The question is at which biaxial strain in the (0001) plane the mean nearest-neighbour distance of ScGa2InO6 (R3) reaches 2.0363 Å, within 0.0010 Å. Calculations with PBE in VASP 6.6.1 provide the answer. Only the settings 0, +0.8, +1.6 and +2.4 % can be examined, as the runs are restricted to these values.

The first calculation, at 0 %, gives 2.0275 Å. It is known that stretching a crystal usually moves its atoms apart. As the result so far was too low, the search continued with +1.6 %, yielding 2.0459 Å. A linear estimate based on the two most recent runs places the target near +0.77 %, so the next calculation is made at +0.8 %, the closest available setting. It yields 2.0365 Å. That result falls within the tolerance, which brought the search to an end.

A summary of every run described above, listed in chronological order, is provided in the table below.

| strain (%) | mean nearest-neighbour distance (Å) |
|---|---|
| 0 | 2.0275 |
| 1.6 | 2.0459 |
| 0.8 | 2.0365 |